Adjusting biaxial strain in the (001) plane to reach a target band gap in BaSnO3 (cubic perovskite)

The task is to find the biaxial strain in the (001) plane that brings the band gap of BaSnO3 (cubic perovskite) to 0.51 eV within 0.01 eV. To this end, calculations were performed with PBE+D3 in VASP. The runs are restricted to -0.5, 0, +0.5 and +1 %, and no other settings are available.

The initial run was made at +1 % and produced 0.43 eV.

The starting setting was the most extreme one available. Its value fell short of the target. Settings on the far side do not exist, so the search moved the other way. With 0 %, the value is 0.60 eV.

On a straight-line estimate through the last two results, the target lies at about +0.53 %. The next run was therefore made at +0.5 %, the nearest possible setting, and gave 0.51 eV.

This lies within the tolerance of the target, and the search is concluded after three runs.